With SevenNet-0 in SevenNet, 11 crystals of four elements are calculated one at a time until a maximum zone-centre phonon frequency without LO shift within 20.00 cm⁻¹ of 184.29 cm⁻¹ is found.

Already available for all candidates is the mean atomic mass, tabulated below.

| candidate | structure | mean atomic mass (u) |
|---|---|---|
| BaZrO2F2 | R3m | 49.76 |
| HfSiSn2O8 | P3m1 | 47.67 |
| Zn2In2CdO6 | R3m | 51.71 |
| ZnCdTeSe | R3m | 96.09 |
| La2AlBiO6 | P4/mmm | 60.98 |
| LaNbPb2O6 | P4/mmm | 74.22 |
| AgAuPd2Sn2 | P-3m1 | 125.85 |
| InNiCuPd | Pmmm | 85.87 |
| PrYO2F2 | R3m | 49.97 |
| InAg5AsO6 | P312 | 63.47 |
| InFe2Co4Ge | R-3m | 66.86 |

For crystals of four elements, previous results show that the maximum zone-centre phonon frequency without LO shift is mostly lower where the mean atomic mass is higher. The next candidate is chosen with this in mind.

The first candidate is AgAuPd2Sn2, and its maximum zone-centre phonon frequency without LO shift comes out at 127.35 cm⁻¹.

Since the value lies below the target, ZnCdTeSe is chosen for its lower mean atomic mass of 96.09 u. Its result is 180.12 cm⁻¹.

That identifies the crystal in question, and the search stops here.